## Finding the pressure at which Ca5Se4O (I4/mmm) reaches the wanted volume per atom

We want to know at which pressure the volume per atom of Ca5Se4O (I4/mmm) comes to 23.24 Å³, give or take 0.10 Å³. The calculations were done with PBEsol in Quantum ESPRESSO. Keep in mind that we can run it at 0, 2, 4 and 8 GPa, and at no other setting.

The first setting tried was 2 GPa, and it gave 22.46 Å³.

The value so far is too low. Since pressure lowers the volume per atom, the next setting belongs on the side that corrects this, so I tried 0 GPa, which gives 23.25 Å³. That meets the target within the tolerance, so there was no need to go further. In all, the search used two runs.